Using MACE-MPA-0 in MACE 0.3.16, we search for the biaxial strain in the (0001) plane that brings the density of Al2In3P5 (R3m) to 3.68 g/cm³, accepting any result within 0.01 g/cm³. Only the settings -1.2, 0, +1.2 and +2.4 % are available for runs.

At 0 %, the starting point, the result is 3.81 g/cm³.
Our current value was too high. Physics helps here: stretching a crystal usually lowers its density. That fixes the side of the next setting, +2.4 %, and the run there gave 3.68 g/cm³.
This result is inside the tolerance, so the search is complete.